A value of the share of Li replaced by Na is looked for at which the effective electron mass of Li8HfO6 (R-3) lies within 0.010 mₑ of 0.471 mₑ. The calculations are done in Quantum ESPRESSO with PBEsol. For this question, the settings at which runs can be carried out are 12.5, 62.5, 75 and 100 %, and no others.

A value of 0.431 mₑ is found in the first run, which is made at 75 %.

Since the value is too low and the right direction is not yet known, a second run is made at 62.5 %. This gives 0.468 mₑ.

The difference from the target, 0.471 mₑ, is now within the tolerance, so the search can be ended.